## How to tune the minimum direct gap of CdPbSeS (R3m) through the biaxial strain in the (0001) plane

Here we search for the biaxial strain in the (0001) plane that gives CdPbSeS (R3m) a minimum direct gap of 1.181 eV, to within 0.020 eV. The calculations are done with rev-vdW-DF2, using VASP 6.6.1. To answer this, we work with a short list of settings: -1.5, 0, +1.5 and +3 %. No other settings can be used for the runs.

Our first calculation is at 0 %, and the result is 1.225 eV. The value is above the target. With only one result, we do not yet know which direction lowers it, so we try -1.5 % next and get 1.352 eV. The value got worse, which means we went in the wrong direction. We next run at +1.5 %, on the opposite side, and get 1.103 eV. Between 0 % and +1.5 % there is no further setting to try, and the target of 1.181 eV falls between their results. Since neither lies within the tolerance, no setting matches. Of the two, 0 % comes closest, giving 1.225 eV. Joining the two results by a straight line, we would reach the target at about +0.5 %.